Finding the pressure that gives MgSn5O6 (Cm) a chosen minimum direct gap

The question is at which pressure the minimum direct gap of MgSn5O6 (Cm) reaches 0.9 eV, within 0.1 eV. Calculations with r2SCAN+D3(BJ) in VASP answer it. The calculations cover only the settings 0, 3, 6 and 9 GPa.

The first run, at 0 GPa, gives 1.5 eV. Too high a result at the end of the range leaves only one direction open. The first run gave such a result. The next run therefore uses 6 GPa. It yields 0.9 eV. With this, the target is reached. Two runs were needed in total.